The task is to find the biaxial strain in the (0001) plane that brings the strain normal to the plane of ScGe2SbTe5 (P3m1) to 1.605 %, within 0.200 %. Calculations with rev-vdW-DF2 in Quantum ESPRESSO 7.5 answer it. At present the workflow accepts just the settings -2, -1, +1 and +2 %.

We start at +1 % and get -0.766 %.

The current value is too low, and a crystal that is stretched in a plane usually gets thinner across it. The next run therefore uses -1 % and returns 0.793 %.

Drawing a straight line through the last two results, we expect the target at about -2.0 %. The closest setting we can use is -2 %, which gives 1.585 %.

The value is close enough to 1.605 %, so no further runs follow.

The table below lists all runs described above, in the order in which we made them.

```
strain (%)  normal strain (%)
1                      -0.766
-1                      0.793
-2                      1.585
```